Finding the biaxial strain in the (0001) plane that gives LaAlO3 (R-3c) a chosen density

For LaAlO3 (R-3c), which biaxial strain in the (0001) plane gives a density of 6.237 g/cm³, within 0.010 g/cm³? We answer this with calculations in UPET, using PET-OMat-S+D3(BJ). Only the settings 0, +1, +2 and +3 % are available for calculation.

Starting at 0 %, we obtain 6.518 g/cm³. So far the result is too high. Given that stretching a crystal usually lowers its density, the setting on the side indicated is +1 %, and it yields 6.428 g/cm³. The last two points, joined by a straight line, reach the target at about +3.1 %. The closest available setting, +3 %, gives 6.235 g/cm³. This is within the tolerance of the target, and the search is complete.